The question addressed here is at which biaxial strain in the (010) plane the volume per atom of NiCu2Ag (P2_1/m) reaches 12.46 Å³, within 0.02 Å³, and calculations with VASP at the PBEsol level are used to answer it. Because runs can be performed only at -3, -2, -1 and 0 %, the discussion that follows is confined to these settings.

The opening run is made at 0 % and returns 12.53 Å³.

The result so far was too high, and since stretching a crystal usually gives it more volume, the next run used -1 %, which gave 12.41 Å³.

Although the neighbouring settings -1 % and 0 % bracket the target of 12.46 Å³, neither result lies within the tolerance, so no setting meets the requirement. Of the two, -1 % comes closest with 12.41 Å³, and linear interpolation places the target at about -0.6 %.